Question: which of 12 crystals with the rock-salt structure has a mean nearest-neighbour distance of 2.7776 Å, within 0.0400 Å? The mean nearest-neighbour distance is calculated with SevenNet-0 in SevenNet, one candidate at a time. Below, the mean atomic mass of each candidate, known in advance.

| candidate | mean atomic mass (u) |
|---|---|
| VC | 31.48 |
| MoC | 53.98 |
| SrO | 51.81 |
| SrS | 59.84 |
| SrSe | 83.30 |
| BaS | 84.70 |
| RbF | 52.23 |
| GdS | 94.66 |
| SrTe | 107.61 |
| NdO | 80.12 |
| CsF | 75.95 |
| InP | 72.90 |

For crystals with the rock-salt structure, earlier results suggest that the mean nearest-neighbour distance is mostly larger where the mean atomic mass is higher, so the choice follows the mean atomic mass.

The first candidate, VC, gives 2.0775 Å. The result is too low. Next comes InP, whose mean atomic mass is higher (72.90 u). It gives 2.7658 Å. The result meets the target of 2.7776 Å, which ends the search with this crystal.